**Finding a crystal with a chosen mean nearest-neighbour distance among crystals of space group P3m1**

Question: which of 11 crystals of space group P3m1 reaches a mean nearest-neighbour distance of 1.9889 Å, within 0.0300 Å? I answer it one calculation at a time, with PET-OMAD-S in UPET. The table gives the known mean atomic mass of every candidate.

| candidate | mean atomic mass (u) |
|---|---|
| ZrNb3Si2C6 | 41.51 |
| HfTiC2 | 62.59 |
| Hg4Te2SeS | 146.07 |
| Si3GeSn2C4 | 44.23 |
| RbNaCO3 | 28.08 |
| NbWC | 96.25 |
| Al2Ga3InSb6 | 92.38 |
| Al3Ga2BN6 | 26.27 |
| MoSi4C5 | 26.83 |
| ZnCd2PbSe4 | 101.66 |
| ZrTaNb4N6 | 60.65 |

I rely on a trend seen in earlier results for crystals of space group P3m1: a higher mean atomic mass usually means a larger mean nearest-neighbour distance.

The first calculation, for Hg4Te2SeS, gives 2.6751 Å. Too high. Moving to a lower mean atomic mass, the next choice is HfTiC2 (62.59 u), which yields 2.1576 Å. The last two results, joined by a straight line, point to a mean atomic mass of about 35.38 u. I pick ZrNb3Si2C6, at 41.51 u, and get 1.9940 Å. That matches 1.9889 Å, so the search ends here.